Target: a density of 7.449 g/cm³ for NiSbTe4 (P2/m), within 0.010 g/cm³. The setting to vary is the biaxial strain in the (010) plane. All runs use PBE+D3(BJ) in VASP 6.6.1. Only -1.6, -0.8, 0, +0.8 and +1.6 % can be used. Other settings are not available for runs.

The search starts at 0 %. The result is 7.382 g/cm³. The value so far is too low. It is known that stretching a crystal usually lowers its density. The next setting is therefore -0.8 %. It gives 7.455 g/cm³. That is close enough to 7.449 g/cm³. No further runs are needed. Exactly 7.449 g/cm³ would lie at about -0.734 %. This follows from interpolation between the runs.